The task for Mo6SnS8 (R-3) is to find the biaxial strain in the (10-10) plane that brings its mean nearest-neighbour distance to 2.533 Å, within 0.001 Å, using GFN1-xTB calculations in tblite. Runs can be done at -0.8, 0, +0.8 and +1.6 % only.

Starting point 0 % yields 2.543 Å.

Current result is too high, and stretching a crystal usually moves its atoms apart. That points to -0.8 %, which comes out at 2.533 Å. This meets the tolerance. Search finished.